To find, among 16 crystals that contain tungsten, the one with a Fermi velocity of 5.086 ×10⁵ m/s, within 0.200 ×10⁵ m/s, I calculated the candidates one by one using optB88-vdW in VASP 6.6.1.

For each candidate, the mean nearest-neighbour distance is known from earlier calculations. Here they are:

| candidate | mean nearest-neighbour distance (Å) |
|---|---|
| TaVW2 (Pmmm) | 2.74 |
| Co3W (Cu3Au type) | 2.54 |
| TiTaW2 (Heusler) | 2.78 |
| AlWMo (I4mm) | 2.70 |
| VW3 (Cmmm) | 2.67 |
| W2C (CdI2 type) | 2.14 |
| W2Mo (I4/mmm) | 2.75 |
| TiWC (P3m1) | 2.12 |
| NiW (Pmma) | 2.61 |
| WMo (CsCl type) | 2.75 |
| TiTaW2 (Pmmm) | 2.76 |
| TaNbW2 (Heusler) | 2.80 |
| TaW2Mo (P4mm) | 2.77 |
| VWC2 (Pmm2) | 2.16 |
| TaW2Mo (Heusler) | 2.78 |
| WSiGe (I4mm) | 2.65 |

The choice was guided by earlier results for crystals that contain tungsten, where those with a larger mean nearest-neighbour distance mostly also have a higher Fermi velocity.

To begin with I took WSiGe, which gave 4.564 ×10⁵ m/s. The value fell short, so I went on to AlWMo, whose mean nearest-neighbour distance of 2.70 Å is larger. It came out at 3.479 ×10⁵ m/s. The result for AlWMo moved away from the target, against the rule of thumb, so the mean nearest-neighbour distance is clearly not all that counts. I carried on with the search from there. Being too low, the result pointed to a crystal with a larger mean nearest-neighbour distance. That was TiTaW2 (Heusler), at 2.78 Å, with a result of 5.183 ×10⁵ m/s. That makes this crystal the one being looked for, and the search stops here.